# Picking a crystal by its density from among crystals of four elements

Among 10 crystals of four elements, I looked for a density of 4.4 g/cm³ to within 0.1 g/cm³, calculating one candidate at a time with PBEsol in VASP. Each candidate's mean atomic mass was available before the search:

```
candidate    structure  mean atomic mass (u)
AlInBN3           P3m1                 32.44
LiCrPBr           P3m1                 42.45
Ag4GeSe2S2     P-42_1m                 80.69
ZrHfNbSe6         P3m1                 92.94
Sr2Sb2S3O2        C2/m                 60.77
TaBe2SbAs4        Pmm2                 77.55
Zr3Co3SiGe2      P-62m                 69.31
CrW2MoO12         Amm2                 44.23
GdNi2B2C        I4/mmm                 51.38
InB3P2N2          P3m1                 29.65
```

Earlier results offer a useful hint for crystals of four elements. Those with a higher mean atomic mass mostly also have a higher density, so I chose with that in mind.

1. I began with AlInBN3 and got 5.1 g/cm³.
2. The value is too high, so the next candidate has a lower mean atomic mass: InB3P2N2, at 29.65 u, giving 4.4 g/cm³.

That value is what I was looking for, so the search ends with this crystal.